# Finding the pressure that gives Ba2ZrTiO6 (P4/mmm) a chosen volume per atom

The task here is to find the pressure at which the volume per atom of Ba2ZrTiO6 (P4/mmm) comes to 13.5 Å³, within 0.1 Å³. We answer it by calculation with PBE+U in SIESTA. Only a discrete set of settings can be examined here, namely 0, 4, 8 and 16 GPa.

At 0 GPa, the starting point, the result is 14.2 Å³. The value so far is too high. Since pressure lowers the volume per atom, the next setting lies on the side that corrects this, and it is 4 GPa. It gives 13.8 Å³. The last two runs, joined by a straight line, point to roughly 7.0 GPa. At 8 GPa, the nearest available setting, the result is 13.5 Å³. That is within the tolerance, and the search stops here.